**Strain normal to the plane of Ge2Sn4Te3Se3 (P2/m) as a function of biaxial strain in the (001) plane**

The question is which biaxial strain in the (001) plane gives Ge2Sn4Te3Se3 (P2/m) a strain normal to the plane of -0.5 %, allowing 0.1 %. It is settled by PBEsol calculations in VASP 6.6.1. Of all possible settings, only -1, -0.5, +0.5 and +1 % are covered by calculations.

The search begins at -0.5 %, with a result of 0.5 %.

At this point the value is too high. From physics, a crystal that is stretched in a plane usually gets thinner across it, so +0.5 % comes next, with a result of -0.5 %.

With that, the result lies within the tolerance, and the search stops after two runs.